# Searching among crystals with the zinc-blende structure for a crystal with a target lattice parameter a

Which of 11 crystals with the zinc-blende structure has a lattice parameter a of 6.53 Å, within 0.06 Å? The lattice parameter a is calculated for one candidate at a time with PBE+D4 in VASP.

The mean atomic mass of each candidate is already known and is listed below.

| candidate | mean atomic mass (u) |
|---|---|
| SnSe | 99 |
| BP | 21 |
| HgSe | 140 |
| HgS | 116 |
| CdTe | 120 |
| HgTe | 164 |
| InAs | 95 |
| CuI | 95 |
| BeSe | 44 |
| BeTe | 68 |
| AuW | 190 |

A guide for the search comes from earlier results for crystals with the zinc-blende structure. Within this group, a higher mean atomic mass mostly goes with a larger lattice parameter a.

We start with CuI. Its lattice parameter a comes out as 5.97 Å. Since the value is too low, the next crystal should have a higher mean atomic mass. The choice is HgSe, at 140 u, and it yields 6.18 Å. The value is too low, so the search turns to a higher mean atomic mass: HgTe, at 164 u, gives 6.55 Å. This crystal is the one that was looked for, so the search ends here.